Our aim was to identify, among 12 crystals of space group P4/mmm, a crystal with an effective hole mass of 0.725 mₑ to within 0.020 mₑ. Each candidate's effective hole mass was calculated in turn with PBE in FLEUR. Structural relaxation had already been carried out with r2SCAN before these values were calculated.

As a starting point, the band gap of each candidate, obtained in earlier calculations, is given in the table below.

| candidate | band gap (eV) |
|---|---|
| CsRbH2 | 2.15 |
| ZrTiPb2O6 | 1.69 |
| RbKH2 | 2.84 |
| CsSnI2Cl | 0.35 |
| CsPbICl2 | 1.57 |
| ScAl2GaN4 | 0.81 |
| YScAl2N4 | 0.44 |
| HfSnSO2 | 0.73 |
| HfTiPb2O6 | 1.69 |
| CsPbI2Cl | 1.47 |
| TiSnPb2O6 | 1.86 |
| RbLiH2 | 1.91 |

Since earlier work on crystals of space group P4/mmm found that a larger band gap usually accompanies a larger effective hole mass, the candidates were chosen with this in mind.

1. Our starting point was YScAl2N4, for which the calculation gave 0.287 mₑ.
2. The result was too low. We therefore chose a candidate with a larger band gap, ZrTiPb2O6 with 1.69 eV, and obtained 0.454 mₑ.
3. That was lower than wanted, so the search continued with CsRbH2, which has a larger band gap at 2.15 eV. Its result was 0.738 mₑ.

This is the crystal that was sought, so the search ended here after three runs.